This section describes a search among 14 films with (001) faces that contain molybdenum for a surface energy of 3.278 J/m², within a tolerance of 0.080 J/m². Each candidate was calculated in turn with PET-OMAD-S as implemented in UPET. The following table lists the mean nearest-neighbour distance of each candidate, taken from earlier calculations.

| candidate | crystal structure | film | mean nearest-neighbour distance (Å) |
|---|---|---|---|
| Cr2MoSi6(001) | C222 | 6.4 Å | 2.477 |
| MoO2(001) | P4_2/mnm | 6.7 Å | 1.926 |
| MoSi2(001) | I4/mmm | 7.8 Å | 2.538 |
| WMo6(001) | C2/m | 5.2 Å | 2.521 |
| HfMoSi(001) | Pnma | 12.2 Å | 2.563 |
| MoGe(001) | P2_13 | 7.4 Å | 2.510 |
| Mo(001) | bcc | 4.7 Å | 2.614 |
| WMo(001) | P2_1/m | 20.5 Å | 2.656 |
| CaMoO4(001) | I4_1/a | 11.1 Å | 1.875 |
| W2Mo5(001) | C2/m | 15.7 Å | 2.633 |
| W2MoSi6(001) | Fmmm | 13.6 Å | 2.539 |
| MoGe2(001) | I4/mmm | 12.3 Å | 2.644 |
| AlMoB(001) | Cmcm | 6.2 Å | 2.124 |
| WMo2Si6(001) | C222 | 13.2 Å | 2.503 |

Earlier results for films with (001) faces that contain molybdenum show that those with a larger mean nearest-neighbour distance mostly have a higher surface energy. We use this to guide the choice of candidates.

1. The search begins with AlMoB(001). Its surface energy is 2.825 J/m².
2. Since the result is too low, we moved to a larger mean nearest-neighbour distance and calculated Cr2MoSi6(001) (2.477 Å), obtaining 2.052 J/m².
3. The result for Cr2MoSi6(001) moved away from the target, against the rule of thumb, so the mean nearest-neighbour distance is not all that matters here. The search continues nonetheless. Since the result is too low, we moved to a larger mean nearest-neighbour distance and calculated WMo(001) (2.656 Å), obtaining 3.618 J/m².
4. Fitting a straight line to the last two results gives a mean nearest-neighbour distance of about 2.617 Å for the target. The next candidate is Mo(001) (2.614 Å), the nearest one remaining, which gives 3.610 J/m².
5. This is above the target, so we turned to WMo6(001), whose mean nearest-neighbour distance of 2.521 Å is smaller. Its result is 3.301 J/m².

This crystal is the one we were looking for, and the search ends here.